Calculations with HSE06 in the unnamed plane-wave code are used to determine the pressure at which SiS2 (I-42d) reaches a mean nearest-neighbour distance of 2.122 Å, allowing a deviation of 0.001 Å. Calculations are available only at 0, 1.5, 3 and 6 GPa, so the answer can be given only in terms of these settings.

Starting at 0 GPa, the first run returns 2.136 Å. The value obtained so far is too high, and since pressure usually brings the atoms closer together, the next run was placed at 3 GPa, which gave 2.122 Å. This falls within the tolerance around the target of 2.122 Å, so the search closes after two runs.